## Finding the share of Se replaced by S that gives MgSe (NiAs type) a target refractive index

The question is at which share of Se replaced by S the refractive index of MgSe (NiAs type) reaches 2.44, within 0.01. I answered it with PBEsol calculations in the unnamed plane-wave code. Keep in mind that I can only compute at 0, 16.7, 66.7, 83.3 and 100 %.

I started at 0 % and got 2.60.

With the first run placed at one end of the range of settings and its result too high, all remaining candidates lie on a single side. Among them, 16.7 % comes next, and it gives 2.56.

A straight line through the last two runs reaches the target at about 67 %. The nearest setting I can use is 66.7 %, which gives 2.44.

That is within the tolerance, so I stopped there.

Here are all the runs I just described, in the order I made them:

\begin{tabular}{lr}
\hline
share replaced (\%) & long-wavelength refractive index \\
\hline
0 & 2.60 \\
16.7 & 2.56 \\
66.7 & 2.44 \\
\hline
\end{tabular}